**Finding the share of Pt replaced by Pd that gives Pt2SiGe (Pmn2_1) a chosen density**

This section finds the share of Pt replaced by Pd at which Pt2SiGe (Pmn2_1) has a density of 10.86 g/cm³, within 0.20 g/cm³. The runs use PBEsol in the unnamed code. The calculations cover only the settings 0, 25, 50, 75 and 100 %.

At 25 %, the first run gives 11.99 g/cm³.

This is above the target. A second run, at 50 %, is needed to find the direction. It gives 10.88 g/cm³. This lies close enough to the target of 10.86 g/cm³. The search stops after two runs.